## A target change in volume per atom sought across point defects in crystals that contain carbon

This record addresses the following question: which of 13 point defects in crystals that contain carbon has a change in volume per atom of 7.62 %, within 0.20 %? The change in volume per atom is calculated for one candidate at a time with PBEsol in VASP.

Each candidate's distance to the site's neighbours has already been calculated. The values are given in the table below.

\begin{tabular}{lrrr}
\hline
candidate & crystal structure & defect & mean distance to neighbours (Å) \\
\hline
Nb4InC3 & P6\_3/mmc & 4.17\% Zr & 2.2754 \\
Zr2HfCN2 & P3m1 & 25\% P & 2.4379 \\
SiC & P6\_3mc & N-doped, cell of 48 atoms & 1.9159 \\
TiTa3NbC5 & R3m & 16.7\% Pb & 2.6545 \\
FeSe3C & R-3c & Al-doped, cell of 30 atoms & 2.4236 \\
Ti2CO & R-3m & N-doped, cell of 28 atoms & 2.1366 \\
NbInC2 & P6\_3mc & P-doped, cell of 32 atoms & 2.4265 \\
Si4Ge3Sn2C3 & P3m1 & 16.7\% N & 1.8139 \\
Ta6NbC7 & R-3m & 14.3\% Si & 2.7933 \\
Si5Ge2SnC4 & P3m1 & Al-doped, cell of 36 atoms & 2.1077 \\
Zr4Hf3C2N5 & I4mm & 10\% O & 2.3041 \\
Zr2CS & P6\_3/mmc & Sc-doped, cell of 32 atoms & 2.3167 \\
Nb2CN & Imm2 & 12.5\% S & 2.3647 \\
\hline
\end{tabular}

In earlier results for point defects in crystals that contain carbon, the change in volume per atom was mostly larger when the distance to the site's neighbours was larger. This tendency is used to select among the candidates. The search starts with N-doped Ti2CO, which gives -0.31 %. This result is too low. A crystal with a larger distance to the site's neighbours is therefore next. This is Ta6NbC7 with 14.3% Si, with a distance to the site's neighbours of 2.7933 Å. It gives 7.70 %. As the result falls within the tolerance, this crystal is the one the search was for.